**Screening crystals that contain scandium for effective hole mass**

The aim is a crystal among 10 crystals that contain scandium whose effective hole mass is 1.51 mₑ, within 0.07 mₑ. The effective hole mass is obtained with r2SCAN+rVV10 in the unnamed code for one candidate after another. For each candidate, the band gap is known from earlier calculations:

```
candidate    structure  band gap (eV)
Sc2TaVO8           I-4          2.797
Sc2TaNbO8          I-4          3.866
Y7ScIn4N12      I4/mmm          0.556
ScPbPBr2         P-6m2          1.316
Sc4Te2SeS3          Cm          0.490
ScPbPI2          P-6m2          1.040
ScAl3Ga4O12         P1          3.947
ScPbAsBr2        P-6m2          1.277
MgSc2Se4          R-3m          1.730
Sc4Te2Se3S          Cm          0.494
```

The choice among crystals that contain scandium is guided by earlier results. Within crystals that contain scandium, a larger band gap mostly comes with a larger effective hole mass.

The first candidate is Sc4Te2SeS3, with an effective hole mass of 0.51 mₑ. Too low, so the search moves to a larger band gap. MgSc2Se4, with 1.730 eV, gives 1.15 mₑ. A straight line through the last two points suggests a band gap of about 2.428 eV, so Sc2TaVO8, with 2.797 eV, is next. It gives 2.18 mₑ. Expected range for the band gap: 1.730 eV to 2.797 eV, from the results so far and the search rule. Target: 1.51 mₑ. No untried candidate falls inside this range. Nearest computed value: 1.15 mₑ, for MgSc2Se4.